**Finding the share of Sr replaced by Ba at which SrF2 (fluorite) reaches a given density**

Exercise: at which share of Sr replaced by Ba does the density of SrF2 (fluorite) reach 4.382 g/cm³, within 0.030 g/cm³? We answer this with PET-OMAD-S calculations in UPET 0.3.1. Consider only 0, 25, 50, 75 and 100 %, since runs at any other setting are not possible here.

At 50 %, the calculation yields 4.719 g/cm³. Too high. To learn which way to move, a second run follows at 100 %, giving 4.989 g/cm³. Wrong direction. We try 25 % instead, which gives 4.554 g/cm³. The change was in the right direction but insufficient. Continuing to 0 % gives 4.372 g/cm³. This lies within the tolerance, and the search ends.

The runs described above are listed below in the order in which they were made.

| share replaced (%) | density (g/cm³) |
|---|---|
| 50 | 4.719 |
| 100 | 4.989 |
| 25 | 4.554 |
| 0 | 4.372 |